Calculations with PBE+D3(BJ) in GPAW were run for ZrReMo2S8 (P3m1) to find the biaxial strain in the (0001) plane giving a strain normal to the plane of 0.543 %, within 0.060 %. The available settings were -2.4, -1.2, +1.2 and +2.4 %, and no runs were made at other values.

At -1.2 %, the first calculation gave 0.264 %.

The value at that point was too low. Since a crystal that is stretched in a plane usually gets thinner across it, the next run used -2.4 %, which gave 0.531 %.

The value fell within the tolerance around the target of 0.543 %, which ended the search.